This entry searches 9 films with (11-20) faces for a density of states near the Fermi level of 0.65 states/eV per atom, allowing a deviation of 0.03 states/eV per atom. Each candidate is calculated separately with PBEsol in Quantum ESPRESSO.

For each of the candidates, the mean nearest-neighbour distance is already known from previous calculations and is shown below.

| candidate | crystal structure | film | mean nearest-neighbour distance (Å) |
|---|---|---|---|
| BaSr2La3(11-20) | – | 12 Å, Ba at the surface | 3.588 |
| CoNiCu(11-20) | P3m1 | 3.7 Å | 2.335 |
| Co2NiSi6(11-20) | P-3m1 | 3.8 Å | 2.271 |
| WN(11-20) | WC type | 14.2 Å | 2.142 |
| FePt(11-20) | R-3m | 6.7 Å | 2.565 |
| CoNiSi2Ge2(11-20) | R3m | 5.8 Å | 2.336 |
| GaCuSO(11-20) | P3m1 | 5.2 Å | 2.013 |
| Al4NiRu(11-20) | R-3m | 4.0 Å | 2.385 |
| CoNiIrSi6(11-20) | P3m1 | 5.8 Å | 2.296 |

Within films with (11-20) faces, earlier calculations show that a higher density of states near the Fermi level mostly accompanies a larger mean nearest-neighbour distance. Candidates are chosen with this in mind.

The search begins with WN(11-20). Its density of states near the Fermi level is calculated to be 0.49 states/eV per atom.

The value lies below the target. The search therefore turns to Co2NiSi6(11-20), whose mean nearest-neighbour distance of 2.271 Å is larger, and obtains 0.50 states/eV per atom.

As the result falls short of the target, the next candidate should have a larger mean nearest-neighbour distance. Al4NiRu(11-20), with 2.385 Å, gives 0.72 states/eV per atom.

Drawing a straight line through the last two points, one expects the target at a mean nearest-neighbour distance of roughly 2.349 Å. CoNiSi2Ge2(11-20), with 2.336 Å, lies nearest to this and yields 0.66 states/eV per atom.

This value agrees with the target of 0.65 states/eV per atom within the tolerance, so this crystal is the one sought.